Finding the strain along [010] under uniaxial stress that gives Nb2AsP (Pc) a chosen mean nearest-neighbour distance

The goal here is to find the strain along [010] under uniaxial stress at which Nb2AsP (Pc) has a mean nearest-neighbour distance of 2.5355 Å, within 0.0004 Å. We answer this with CHGNet 0.3.0+D3(BJ), using the chgnet package. Calculations are available at 0, +0.5, +1 and +1.5 % and at no other settings.

The first run, at 0 %, gives 2.5390 Å.

The first run was made at an extreme setting, and the result was above the target. This leaves settings on one side only. We therefore try +0.5 % next and obtain 2.5357 Å.

Since this is close enough to 2.5355 Å, the search is complete.